## Tuning the basal-plane lattice thermal conductivity at 300 K of LaSF (P4/nmm) by biaxial strain in the (001) plane

The question is at which biaxial strain in the (001) plane the basal-plane lattice thermal conductivity at 300 K of LaSF (P4/nmm) reaches 4.0 W/(m K), within 0.1 W/(m K). I answer it with PBEsol calculations in VASP. The settings open to me are -1.5, 0, +1.5 and +3 %. Nothing in between can be run.

My first setting was 0 %, which gives 4.9 W/(m K). That is too high, and one run does not tell me which direction to go, so I tried -1.5 % next. It gives 6.1 W/(m K). The straight line through the last two results meets the target at about +1.1 %. At +1.5 %, the closest setting, the result is 4.0 W/(m K). The result is within tolerance of the target, so no further runs are needed. Total: three runs.

The complete run log, in order of execution, is as follows.

| strain (%) | basal-plane lattice thermal conductivity at 300 K (W/(m K)) |
|---|---|
| 0 | 4.9 |
| -1.5 | 6.1 |
| 1.5 | 4.0 |